**Screening crystals of two elements for a given volume per atom**

Which of 10 crystals of two elements has a volume per atom of 25.7 Å³, within 0.6 Å³? We answer this by calculating the volume per atom of one candidate after another with r2SCAN+D3(BJ)-ATM in the unnamed plane-wave code.

For each candidate, the mean atomic mass is available in advance, as listed below.

| candidate | structure | mean atomic mass (u) |
|---|---|---|
| SnO2 | P4_2/mnm | 50.24 |
| HfSe2 | CdI2 type | 112.14 |
| ZnTe | zinc blende | 96.49 |
| GaSb | zinc blende | 95.74 |
| MoS2 | P6_3/mmc | 53.36 |
| SrGe2 | P6/mmm | 77.63 |
| Al2Sn | antifluorite | 57.56 |
| Ru2B3 | P6_3/mmc | 46.91 |
| MgS | P6_3mc | 28.18 |
| SiSn | wurtzite | 73.40 |

Among crystals of two elements, a higher mean atomic mass mostly goes with a larger volume per atom, according to earlier results. The search uses this trend.

As the first candidate, SnO2 has a volume per atom of 12.0 Å³.

The value is too low. We therefore turn to ZnTe, whose mean atomic mass is higher at 96.49 u, and obtain 28.2 Å³.

Drawing a straight line through the last two points gives a mean atomic mass of about 89.35 u for the target. GaSb, with 95.74 u, is the nearest of those left and gives 28.5 Å³.

The result for GaSb moved away from the target, against the rule of thumb, so the mean atomic mass is not the only factor. The search continues. To lower the result, we select SrGe2, with a lower mean atomic mass of 77.63 u. Its value is 25.2 Å³.

The search is thus complete after four runs, with this crystal as the result.